**A target effective hole mass among crystals that contain phosphorus**

Which crystal, of 14 crystals that contain phosphorus, reaches an effective hole mass of 0.133 mₑ, within 0.010 mₑ? Candidates are calculated singly with WC in SIESTA. Below is the minimum direct gap for each candidate, as found in earlier calculations.

```json
[
  {"candidate": "GaAlP2", "structure": "P-4m2", "minimum direct gap (eV)": 1.59},
  {"candidate": "Al6AsP5", "structure": "C222", "minimum direct gap (eV)": 1.41},
  {"candidate": "Al4SbP3", "structure": "Cm", "minimum direct gap (eV)": 0.68},
  {"candidate": "AlGa2As2P", "structure": "P3m1", "minimum direct gap (eV)": 0.97},
  {"candidate": "Ga5AsP4", "structure": "I-4m2", "minimum direct gap (eV)": 1.42},
  {"candidate": "Sr3P2O8", "structure": "R-3m", "minimum direct gap (eV)": 5.79},
  {"candidate": "Al3SbAsP", "structure": "Imm2", "minimum direct gap (eV)": 1.13},
  {"candidate": "Al2Ga3Sb3P2", "structure": "Cm", "minimum direct gap (eV)": 0.40},
  {"candidate": "Ga5As3P2", "structure": "Imm2", "minimum direct gap (eV)": 0.85},
  {"candidate": "AlGa6As3P4", "structure": "R3m", "minimum direct gap (eV)": 0.96},
  {"candidate": "Al5AsP4", "structure": "Imm2", "minimum direct gap (eV)": 1.30},
  {"candidate": "In5AsP4", "structure": "I-4m2", "minimum direct gap (eV)": 0.41},
  {"candidate": "Al2AsP", "structure": "R3m", "minimum direct gap (eV)": 2.17},
  {"candidate": "Al3InP4", "structure": "R3m", "minimum direct gap (eV)": 1.96}
]
```

The choice is guided by earlier results for crystals that contain phosphorus: where the minimum direct gap is larger, the effective hole mass is mostly larger as well.

The search starts with GaAlP2, which gives 0.276 mₑ.

The last result is too high. A smaller minimum direct gap points to Al3SbAsP (1.13 eV), which gives 0.236 mₑ.

Too high. Next comes Ga5As3P2, with a smaller minimum direct gap of 0.85 eV. Result: 0.131 mₑ.

This is the crystal that was looked for, so the search ends.